The aim is to find which of 12 crystals of space group P-6m2 has a volume per atom of 34.4 Å³, within 0.9 Å³. The volume per atom is calculated for one candidate at a time with r2SCAN+D3(BJ) in VASP.

The candidates and their known mean atomic mass are listed below.

| candidate | mean atomic mass (u) |
|---|---|
| ReTeS | 115.29 |
| ReWS4 | 83.05 |
| CdSnTeSe | 109.42 |
| W2SeS3 | 90.47 |
| ScIn2Bi2As | 127.91 |
| ReMoSe4 | 99.67 |
| B6SbN5 | 21.39 |
| TiSnS4 | 49.14 |
| Ga2CuSiO6 | 32.71 |
| Ga4Te3Se | 92.58 |
| ScIn2AsP2 | 68.58 |
| WTeS | 114.50 |

Earlier results for crystals of space group P-6m2 show that a higher mean atomic mass mostly goes with a larger volume per atom. This tendency guided the choice of candidates.

For the first candidate, WTeS, the volume per atom comes out as 21.4 Å³.

The value falls short of the target. The next candidate therefore has a higher mean atomic mass: ScIn2Bi2As, at 127.91 u, which gives 35.0 Å³.

This crystal is therefore the one sought.